Finding the share of Se replaced by Te that gives ZrTiSe4 (single layer) a target mean nearest-neighbour distance

The task is to find the share of Se replaced by Te at which ZrTiSe4 (single layer) has a mean nearest-neighbour distance of 2.6849 Å, to within 0.0100 Å. The mean nearest-neighbour distance is calculated with LDA in CP2K 2026.2. Calculations can only be carried out at the following settings: 0, 12.5, 50, 75 and 100 %.

A first run is made at 12.5 %, and it gives 2.5674 Å.

The value is below the target. With only one run, the direction is not yet known, so we try 50 % as well and obtain 2.6322 Å.

The linear estimate from the last two runs is about 80 %. The closest setting we can use is 75 %, and there the result is 2.6847 Å.

The search is therefore complete after three runs, with the result within the tolerance.